Exercise: which of 10 crystals that contain barium has a formation energy of -0.6642 eV/atom, within 0.0700 eV/atom? The formation energy is calculated one candidate at a time with r2SCAN in the unnamed plane-wave code. The table lists the volume per atom of every candidate, taken from earlier calculations.

```
candidate	structure	volume per atom (Å³)
BaLiPrTeO6	F-43m	12.612
BaNaTi2O6	P4/mmm	12.172
BaCa3Sb2O	I4mm	28.567
Ba4CdHgSn2	R-3m	37.822
Ba2SrHf3O9	P4/mmm	14.371
Ba2LaTaO6	C2/m	16.188
Ba2ZrNbO6	Fm-3m	14.311
BaSnS2	P2_1/c	29.662
BaGa2O4	P6_322	15.928
BaSrZrPbO6	Pmmm	14.950
```

In earlier results for crystals that contain barium, crystals with a larger volume per atom mostly have a higher formation energy. This rule, which applies to crystals that contain barium, directs the search.

The first candidate is BaGa2O4. Its formation energy comes out as -2.4259 eV/atom. The result falls short of the target. We therefore choose BaSnS2, whose volume per atom is larger (29.662 Å³), and obtain -1.5270 eV/atom. The result is below target, so a larger volume per atom is called for. Ba4CdHgSn2 has 37.822 Å³ and comes out at -0.6881 eV/atom. The search therefore ends with this crystal.